This protocol describes a search for the strain along [010] under uniaxial stress at which the transverse strain of GaIn3Sb2As2 (Pmm2) equals 0.155 % within 0.030 %. All runs use PBEsol in GPAW 26.7.0. Each run must use one of the settings -1, -0.5, +0.5 and +1 %. Other settings are not available.

We begin with +1 %, which yields -0.277 %.
Known from physics: a crystal that is stretched in one direction usually shrinks across it. With the current value too low, the search moves to +0.5 % and obtains -0.138 %.
The last two runs, joined by a straight line, point to roughly -0.55 %. At -0.5 %, the nearest setting available, the result is 0.171 %.
This lies within the tolerance around the target of 0.155 %, so the search ends after three runs.

Below, the runs described in this section are listed in the order in which they were done.

| strain (%) | transverse strain (%) |
|---|---|
| 1 | -0.277 |
| 0.5 | -0.138 |
| -0.5 | 0.171 |